Target distance to the site's neighbours of NbSeS (sheet): scan in share of Se replaced by P

This section finds the share of Se replaced by P giving NbSeS (sheet) a distance to the site's neighbours of 2.6169 Å, within 0.0080 Å, using r2SCAN calculations in VASP 6.6.1. The data set contains runs at 0, 8.33, 14.29 and 25 % and at no other settings.

The first run, at 8.33 %, gives 2.4550 Å. This is too low. A single run does not show which direction raises the value, so a second run is made at 0 %. It gives 2.6115 Å. This is within the tolerance, and the search ends.